### Which strain along [010] under uniaxial stress gives Li12Au4SO11 (Amm2) the right minimum direct gap

The question here is at which strain along [010] under uniaxial stress the minimum direct gap of Li12Au4SO11 (Amm2) reaches 1.68 eV, within 0.01 eV. We'll answer it with PBEsol calculations in VASP 6.6.1. The runs are limited to -0.75, 0, +0.75 and +1.5 %, with nothing in between.

At 0 %, the result is 1.64 eV.

The value is below the target, but one run doesn't tell us which way to move. At -0.75 % we get 1.68 eV.

That's within the tolerance of the target, so we can stop here.